# Finding the biaxial strain in the (110) plane that gives NbO2 (I4_1/amd) the wanted density

At which biaxial strain in the (110) plane does the density of NbO2 (I4_1/amd) reach 6.060 g/cm³, within 0.005 g/cm³? We answer this with calculations using PBEsol in VASP 6.6.1. The available settings are -1.5, -1, -0.5 and 0 %, and runs can only be done at these values.

Our first run is at 0 %. It gives 5.948 g/cm³.

The value so far is too low. Since stretching a crystal usually lowers its density, the next run uses −0.5 %, and it gives 5.985 g/cm³.

If we draw a straight line through the last two results, it hits the target at about −1.51 %. We run the nearest available setting, −1.5 %, and get 6.058 g/cm³.

This result is within the tolerance, and we are done after three runs.